Determination of the biaxial strain in the (001) plane at which Ti2Co3Rh3 (P-4m2) attains a prescribed mean nearest-neighbour distance

This problem asks for the biaxial strain in the (001) plane that brings the mean nearest-neighbour distance of Ti2Co3Rh3 (P-4m2) to 2.6085 Å, within 0.0005 Å. Each run is a PBE calculation in VASP 6.6.1. Calculations can be carried out only at the following settings: 0, +0.5, +1 and +1.5 %.

A first run is made at 0 %. It gives 2.5995 Å.

It is known that stretching a crystal usually moves its atoms apart. As the value so far is too low, the next setting lies on the side this indicates, and the run at +0.5 % gives 2.6023 Å.

The straight line through the two most recent results meets the target at roughly +1.61 %. At +1.5 %, the nearest setting available, the result is 2.6086 Å.

The result agrees with the target of 2.6085 Å within the tolerance, so the search is complete after three runs.